Among 12 crystals of space group C2/m that contain chlorine, we look for a minimum direct gap of 6.411 eV, give or take 0.200 eV. The candidates are calculated one after another using HSE06@PBE in GPAW 26.7.0. The geometries used here come from an earlier relaxation with PBE. For every candidate, the mean atomic mass is already known and listed here.

| candidate | mean atomic mass (u) |
|---|---|
| Na3Ag2Cl5 | 46.20 |
| Sb4PClO4 | 61.75 |
| CsRbLi4Cl6 | 38.24 |
| Bi4PClO4 | 96.63 |
| Na5I2Cl3 | 47.51 |
| K4NaCl5 | 35.66 |
| Y4PClO4 | 48.60 |
| Li2AgCl3 | 38.02 |
| Y2Cl3 | 56.83 |
| LiAg3Cl4 | 59.04 |
| Lu4PClO4 | 83.03 |
| Cs2BrCl | 95.29 |

Earlier results for crystals of space group C2/m that contain chlorine show that those with a higher mean atomic mass mostly have a smaller minimum direct gap. We use this to guide the choice.

First up is Na5I2Cl3. Its minimum direct gap is 4.422 eV. Since the result is below the target, we pick a crystal with a lower mean atomic mass, namely K4NaCl5 (35.66 u). It gives 6.285 eV. This is close enough, so the search ends with this crystal after two runs.